Which strain along [111] under uniaxial stress gives Cr2CdSe4 (spinel) a volume per atom of 22.89 Å³, to within 0.01 Å³? Runs with CHGNet 0.3.0 in the chgnet package settle the question. You can run the calculation only at -2, -1, 0, +1 and +2 %.

Run one uses +2 % and returns 23.02 Å³. The current value is too high. From physics we know that stretching a crystal usually gives it more volume, so 0 % is the sensible next choice. It yields 22.91 Å³.

The result approaches the target without reaching it, so -1 % comes next and gives 22.88 Å³. This lies within the tolerance, so the search stops. If you interpolate between the runs, you get about -0.67 % for exactly 22.89 Å³.